### Searching films with (11-20) faces for a target surface energy

We have 8 films with (11-20) faces and want one whose surface energy is 0.310 J/m², give or take 0.040 J/m². The surface energy is calculated with PET-MAD-S 1.6 in UPET, one candidate at a time.

The table below collects the mean nearest-neighbour distance of each candidate, taken from earlier calculations.

```
candidate         crystal structure    film  mean nearest-neighbour distance (Å)
LuYSe2F2(11-20)                R-3m   8.1 Å                                 2.44
InBSbN(11-20)                   R3m   3.6 Å                                 1.78
InBP2(11-20)                    R3m   5.5 Å                                 2.07
ScAl2InN4(11-20)               P3m1   6.6 Å                                 1.91
SnPb2Se3(11-20)               P-3m1   4.3 Å                                 2.78
Al2AsP(11-20)                  P3m1   5.9 Å                                 2.35
InGaZnO4(11-20)                 R3m   8.3 Å                                 1.94
Na3YCl6(11-20)                  R-3  10.5 Å                                 2.63
```

For films with (11-20) faces, past results suggest that a lower surface energy usually comes with a larger mean nearest-neighbour distance. We pick candidates with that in mind.

We began with SnPb2Se3(11-20), whose surface energy comes out at 0.198 J/m².

To bring the value up to the target, we chose a crystal with a smaller mean nearest-neighbour distance, namely Na3YCl6(11-20) at 2.63 Å. The result is 0.316 J/m².

This is the one we were looking for, found after two runs.